The search covers 13 crystals of space group P6_222. Sought: a formation energy of 0.58 eV/atom within 0.10 eV/atom, calculated with PBEsol in VASP, one candidate per run.

Mean nearest-neighbour distance of each candidate, from earlier calculations:

```
candidate,mean nearest-neighbour distance (Å)
TaGe2,2.6532
MoSi2,2.5526
Mg2Ni,2.6165
WC2,2.1475
TiO2,1.8083
NbAl2,2.7142
CrPb2,3.1589
CaTeO4,1.9189
TiSi2,2.5579
SiO2,1.6169
Al2Sn,2.9421
NbGe2,2.6589
CaSeO4,1.7807
```

Guide for the search: in crystals of space group P6_222, earlier results pair a larger mean nearest-neighbour distance mostly with a higher formation energy. First run on NbAl2: -0.12 eV/atom. Since the value is below the target, Al2Sn follows, with its larger mean nearest-neighbour distance of 2.9421 Å. It gives 0.15 eV/atom. A larger mean nearest-neighbour distance should raise the result. Candidate CrPb2 (3.1589 Å) gives 0.59 eV/atom. That matches the target within tolerance. The search ends with this crystal.